Target: a lattice parameter a of 3.479 Å for Y2C (R-3m), within 0.004 Å. The setting varied is pressure, and the lattice parameter a is calculated with PBEsol using VASP. Only the following settings can be checked: 0, 1.5, 3, 4.5 and 6 GPa.

First, at 0 GPa: 3.561 Å. So far the value is too high, and pressure usually shortens the lattice parameters. On that basis 3 GPa is next. Outcome: 3.519 Å.

On a linear estimate the target lies at about 5.9 GPa. Running at the nearest available setting, 6 GPa, yields 3.481 Å. The result meets the target (3.479 Å) within tolerance. Search complete.